The target is a formation energy of -1.5175 eV/atom, within 0.0600 eV/atom, among 11 crystals of space group Cm. We evaluate the candidates singly with PBE+D3(BJ) in the unnamed code.

Previous calculations supply the volume per atom for each candidate, listed here.

```json
[
  {"candidate": "Al2GaTl3TeSe5", "volume per atom (Å³)": 28.38},
  {"candidate": "TaSnTe2Se2", "volume per atom (Å³)": 25.65},
  {"candidate": "HfSeS", "volume per atom (Å³)": 23.10},
  {"candidate": "Ga2SbBr", "volume per atom (Å³)": 28.43},
  {"candidate": "Al2SbBr", "volume per atom (Å³)": 27.78},
  {"candidate": "In2SbBr", "volume per atom (Å³)": 32.89},
  {"candidate": "VWMo2SeO7", "volume per atom (Å³)": 12.56},
  {"candidate": "MgSn5O6", "volume per atom (Å³)": 17.29},
  {"candidate": "ZrHf2Se4S2", "volume per atom (Å³)": 23.51},
  {"candidate": "NaHf2HO5", "volume per atom (Å³)": 12.74},
  {"candidate": "Ga2In2TeSe3", "volume per atom (Å³)": 28.20}
]
```

Earlier work on crystals of space group Cm shows the formation energy mostly rising together with the volume per atom, so candidates with a larger volume per atom are expected to have a higher formation energy. The search starts with VWMo2SeO7 and yields -1.7413 eV/atom. The result falls short of the target. We therefore pick NaHf2HO5, whose volume per atom is larger at 12.74 Å³, and obtain -2.6743 eV/atom. The rule of thumb fails for NaHf2HO5, whose result moves away from the target, showing that the volume per atom does not settle everything. The search proceeds. Since the value lies below the target, we choose a larger volume per atom and calculate HfSeS (23.10 Å³), which gives -1.5094 eV/atom. It is the crystal the search is after, so no further candidate is checked.